We vary the biaxial strain in the (100) plane for Si3Ge4Sn (Cm). The goal is an in-plane stress of 2.564 GPa, within 0.300 GPa. The calculations use PBEsol in the unnamed code. Only a fixed set of settings is available. These are -1.5, -0.75, +0.75 and +1.5 %.

The first setting tried is +0.75 %. It yields 1.183 GPa.

So far the result is too low. Since more stretching needs more tensile stress, we move to +1.5 %. The result is 2.362 GPa.

The tolerance is met. The search took two runs in total.